The aim is to establish, by PBEsol calculations in VASP, the share of Ge replaced by Si at which the density of Ge2N2O (Cmc2_1) equals 3.73 g/cm³ to within 0.09 g/cm³. The settings that can be calculated are 0, 25, 50, 75 and 100 %. Values in between cannot be run.

We began at 0 %, which gives 4.54 g/cm³. Because the first setting was at the edge of the range and its value was too high, the remaining settings all lie in one direction. 50 % follows and returns 3.73 g/cm³. This is within tolerance of the target, so the search ends after two runs.